Goal: among 14 crystals of space group P-3m1, one with a volume per atom of 24.802 Å³, within 0.800 Å³. I run r2SCAN+rVV10 in the unnamed plane-wave code on the candidates one after the other. Candidates with their mean atomic mass, known in advance:

| candidate | mean atomic mass (u) |
|---|---|
| HgSnPb4S6 | 111.7 |
| In2SeS | 85.2 |
| NiH2O2 | 18.5 |
| Hf3SnSe8 | 107.2 |
| AlNi2 | 48.1 |
| Al3Pt2 | 94.2 |
| AlGaCu2O4 | 36.0 |
| Zr2Hf3Se10 | 100.5 |
| CdSb4Te7 | 124.4 |
| Hf2SeS3 | 88.7 |
| Hf3SnPb2O9 | 80.8 |
| NbSnSe2S2 | 72.3 |
| MgNb2Pb3O9 | 65.0 |
| In2Ge2Te5 | 112.5 |

Earlier results for crystals of space group P-3m1 show that those with a higher mean atomic mass mostly have a larger volume per atom. I use this to choose the next candidate. First run: CdSb4Te7, with a volume per atom of 31.930 Å³. Too high. I moved to Al3Pt2, whose mean atomic mass is lower (94.2 u), and got 15.835 Å³. A straight line through the last two results puts the target at a mean atomic mass of about 111.0 u. Among those left, HgSnPb4S6 comes nearest (111.7 u), and it gives 24.849 Å³. Good enough: this crystal meets the target, and it took three runs.